We calculate the Young's modulus of 10 crystals that contain calcium with PBEsol in Quantum ESPRESSO, one candidate at a time, until one comes within 4 GPa of 94 GPa.

Earlier calculations give the mean nearest-neighbour distance of all candidates, collected in the following table.

```
candidate     structure  mean nearest-neighbour distance (Å)
CaCdF4           P4/mmm                                 2.34
SrCaTe2          P4/mmm                                 3.23
SrCaBrN            P2/m                                 2.65
Ca2Pb      antifluorite                                 3.26
SrCa2As2          P-3m1                                 2.97
BaCaLi2H6         Fm-3m                                 2.05
Ca2PbN2          I4/mmm                                 2.26
Ca4Se3O           Pm-3m                                 2.84
CaCdC2O6            R-3                                 1.50
Ca6GeO8           Fm-3m                                 2.17
```

In earlier results for crystals that contain calcium, the Young's modulus was mostly lower where the mean nearest-neighbour distance was larger. We use that to pick the next candidate. To begin, we calculate SrCaTe2 and obtain 58 GPa. Below target. Going to a smaller mean nearest-neighbour distance, we calculate Ca4Se3O (2.84 Å) and get 96 GPa. That matches 94 GPa within the tolerance, so this crystal is the one, found after two runs.